Finding the strain along [100] under uniaxial stress that gives Ba2SrTi3O9 (Cmmm) a chosen density

Calculations with r2SCAN in VASP are used to find the strain along [100] under uniaxial stress at which the density of Ba2SrTi3O9 (Cmmm) comes to 5.784 g/cm³, within 0.006 g/cm³. Only the settings -1.2, 0, +1.2 and +2.4 % are available for runs.

At 0 %, the first run yields 5.749 g/cm³. Here the value is too low, and stretching a crystal usually lowers its density. This points to −1.2 % as the next setting, which yields 5.787 g/cm³. This meets the target of 5.784 g/cm³ within the tolerance, and no further runs are needed.